Target: uniaxial stress of ZnF2 (rutile) equal to -1.9 GPa, within 0.3 GPa. The strain along [001] under uniaxial stress needed is found from PBE+D3 calculations in GPAW 26.7.0. The available settings are limited to -3, -1.5, +1.5 and +3 %.

The search begins at +3 %, which gives 3.2 GPa. The value so far is too high. Since more stretching needs more tensile stress, the next setting was taken on the side this indicates: -1.5 %, which gave -1.7 GPa. The value is within the tolerance, and the search was stopped here, after two runs.